## A screen of crystals of space group Cm by volume per atom

Using PBE in GPAW, we calculate the volume per atom of 10 crystals of space group Cm one by one until one reaches 8.7 Å³, within 0.8 Å³. Before the search begins, the mean atomic mass is already available for every candidate, as shown below.

| candidate | mean atomic mass (u) |
|---|---|
| Mg6BiSb3 | 72.0 |
| NbMoSi2Ge2 | 65.0 |
| GeSnTe2 | 111.6 |
| Al2GaPN2 | 30.4 |
| Si4Ge5Sn | 59.4 |
| AlB2N3 | 15.1 |
| ZnCdHgTe3 | 126.9 |
| SiGe2Sn | 73.0 |
| Bi3As | 175.5 |
| Si3Ge9Sn4 | 75.8 |

For crystals of space group Cm, previous results suggest a simple guide: where the mean atomic mass is higher, the volume per atom is mostly larger as well. The candidates are picked with this in mind.

The first candidate is NbMoSi2Ge2, with a volume per atom of 15.1 Å³. Since the result lies above the target, we turn to a crystal with a lower mean atomic mass. This is Al2GaPN2, at 30.4 u, and it gives 13.9 Å³. That is too high, so the next candidate has a lower mean atomic mass: AlB2N3, with 15.1 u. It gives 8.8 Å³. This is close enough to 8.7 Å³, so this crystal is the answer to the search.